## Adjusting strain along [110] under uniaxial stress to reach a target mean nearest-neighbour distance in In3CuAs2Se2 (P-4m2)

At which strain along [110] under uniaxial stress does In3CuAs2Se2 (P-4m2) have a mean nearest-neighbour distance of 2.5386 Å, to within 0.0006 Å? Calculations with PBEsol in VASP 6.6.1 are used to answer this. Runs are possible only at the following settings: -3, -1.5, 0, +1.5 and +3 %.

A first run at 0 % comes out at 2.5439 Å. The value so far is too high. Because stretching a crystal usually moves its atoms apart, the next run uses -1.5 %, which gives 2.5412 Å. A straight line through the last two runs reaches the target at about -2.9 %. The nearest available setting is -3 %, which gives 2.5389 Å. Being within the tolerance, this result concludes the search.